Using SIESTA 5.4.2 with PBEsol+D3(BJ), we change the pressure for AlIn2N3 (Cmc2_1) until its band gap lies within 0.02 eV of 0.88 eV. Only 0, 5, 10 and 20 GPa are available as settings for the runs.

At 0 GPa, the first result is 0.67 eV.

An extreme setting was tried first. Its result falls short of the target, which leaves settings on one side only. Next: 10 GPa, with 0.89 eV. The result is close enough to 0.88 eV, and the search ends here.